We determine the pressure at which the mean nearest-neighbour distance of NaH2ClO (Cmcm) reaches 1.465 Å within 0.002 Å, using PBEsol calculations in VASP. Calculations are available only at the following settings: 0, 1.5, 3 and 4.5 GPa.

At 0 GPa, the initial calculation yields 1.490 Å. The current value is too high. Since pressure usually brings the atoms closer together, the next run uses 1.5 GPa and gives 1.475 Å. Taking the last two results as linear gives about 2.5 GPa for the target. The nearest available setting is 3 GPa, with 1.464 Å. The target of 1.465 Å is thus reached within tolerance after three runs.

The complete run sequence, in order of execution, is given below.

```
pressure (GPa)  mean nearest-neighbour distance (Å)
0                                             1.490
1.5                                           1.475
3                                             1.464
```